In this section, the biaxial strain in the (001) plane was sought at which the in-plane stress of Zn2Al3GaO8 (Cm) reached 1.96 GPa to within 0.40 GPa. The runs were made with MACE-MPA-0+D3(BJ) in MACE 0.3.16. No settings other than -1.5, -0.75, +0.75 and +1.5 % could be used for the runs.

At -1.5 %, the first calculation yielded -3.80 GPa. So far the result had been too low. It is known that more stretching needs more tensile stress. The search therefore moved to -0.75 %, and this gave -1.89 GPa.

By a linear estimate through the last two points, the target lay at about +0.76 %. At +0.75 %, the nearest setting that could be used, the result was 1.86 GPa. This result met the target of 1.96 GPa within the tolerance, which ended the search after three runs.